**Biaxial strain in its plane and the ionisation energy of Sb2Te3 (single layer)**

The biaxial strain in its plane is varied until the calculated ionisation energy of Sb2Te3 (single layer) comes within 0.03 eV of 5.18 eV. All runs use PBE in VASP 6.6.1. Calculations can be carried out only at the following settings: -3, -1.5, 0, +1.5 and +3 %.

The first run, at 0 %, gives 5.02 eV. With the value too low and the trend unknown, the next run is placed at −3 %, giving 4.69 eV.

Drawing a straight line through the two latest results gives about +1.5 % for the target. The run is made at +1.5 %, the nearest available setting, and yields 5.11 eV. The previous step fell short of the target in the correct direction. A run further on, at +3 %, yields 5.20 eV. This satisfies the tolerance. In total the search comprised four runs.